### Determination of the strain along [001] under uniaxial stress at which Si (diamond) attains a prescribed volume per atom

It is asked at which strain along [001] under uniaxial stress the volume per atom of Si (diamond) reaches 19.786 Å³, within 0.020 Å³. The question is answered by calculations with LDA in SIESTA 5.4.2. The settings open to calculation are restricted to -2, -1, 0, +1 and +2 %.

The starting point is 0 %, for which 19.885 Å³ is found.

The value obtained so far is too high. Since stretching a crystal usually gives it more volume, the next run is made at -1 %, which gives 19.800 Å³.

Since this falls within the tolerance, the search is complete, two runs having been made.